## Matching a target minimum direct gap within crystals of three elements

I look for a minimum direct gap of 0.88 eV, within 0.20 eV, among 11 crystals of three elements. Each candidate is calculated separately with GLLB-SC in GPAW 26.7.0. I relaxed all crystal structures with PBEsol before these calculations.

Each candidate with its known mean atomic mass:

```json
[
  {"candidate": "Ca5As3H (P6_3/mcm)", "mean atomic mass (u)": 47.4},
  {"candidate": "Cu3AgO2 (Cmce)", "mean atomic mass (u)": 55.1},
  {"candidate": "ZnAl2O4 (spinel)", "mean atomic mass (u)": 26.2},
  {"candidate": "CaTiO3 (P4mm)", "mean atomic mass (u)": 27.2},
  {"candidate": "TaFeSb (half-Heusler)", "mean atomic mass (u)": 119.5},
  {"candidate": "YGaO3 (C2/m)", "mean atomic mass (u)": 41.3},
  {"candidate": "Si2Ge3Sn (I-4m2)", "mean atomic mass (u)": 65.5},
  {"candidate": "HfSi5N8 (Pm)", "mean atomic mass (u)": 30.8},
  {"candidate": "Si5CN8 (I-4)", "mean atomic mass (u)": 18.9},
  {"candidate": "Pb2SeS (C2/m)", "mean atomic mass (u)": 131.4},
  {"candidate": "RbAsF6 (R-3)", "mean atomic mass (u)": 34.3}
]
```

Among crystals of three elements, a higher mean atomic mass has mostly gone with a smaller minimum direct gap in earlier results. This guides my choice.

The first calculation, for Si5CN8, gives 4.53 eV.

The result is above the target, so the next pick has a higher mean atomic mass. That is Si2Ge3Sn, with 65.5 u, and it gives 0.50 eV.

A straight line through the last two results puts the target at a mean atomic mass of about 61.1 u. Of those left, Cu3AgO2 comes nearest, at 55.1 u. It gives 0.98 eV.

So this is the one, and I stop here.